### SiGe3 (P3m1): adjusting biaxial strain in the (0001) plane to reach a chosen mean nearest-neighbour distance

This section searches for the biaxial strain in the (0001) plane that brings the mean nearest-neighbour distance of SiGe3 (P3m1) to 2.449 Å, within 0.002 Å. All runs use PET-OMat-S in UPET 0.3.1. For this question, the available settings are -1.5, -0.75, 0, +0.75 and +1.5 %, and we cannot compute any values in between.

The search starts at 0 %, where the result is 2.442 Å. So far the result is too low. We know that stretching a crystal usually moves its atoms apart. This points to +1.5 %, which yields 2.458 Å. We fit a straight line to the last two runs and find the target at roughly +0.66 %. Running at +0.75 %, the nearest available setting, gives 2.450 Å. The search stops here, with three runs in total, because this value matches 2.449 Å closely enough.